## Searching crystals of space group C2 that contain phosphorus for a target volume per atom

Which of 10 crystals of space group C2 that contain phosphorus has a volume per atom of 23.26 Å³, within 0.50 Å³? The volume per atom is calculated with SevenNet-0 in SevenNet, one candidate at a time. The candidates and their known mean atomic masses:

```
candidate     mean atomic mass (u)
Nb4AsP3                         67
Mg2Ge2AsP3                      45
Zn2Sn2SbAs2P                    84
AlGa2P3O12                      25
Al2GaP3O12                      23
Al6SbAs2P3                      44
AlGa3In6P10                     62
Al3GaIn6P10                     57
Zn2Sn2SbP3                      73
Ga2In4As5P                      84
```

The choice draws on earlier results for crystals of space group C2 that contain phosphorus: there, a higher mean atomic mass usually comes with a larger volume per atom.

Candidate one is Al3GaIn6P10, at 23.95 Å³. Since the result lies above the target, Mg2Ge2AsP3 comes next, with a lower mean atomic mass of 45 u. Its value is 23.29 Å³. This crystal fits the target, and no further candidates are needed.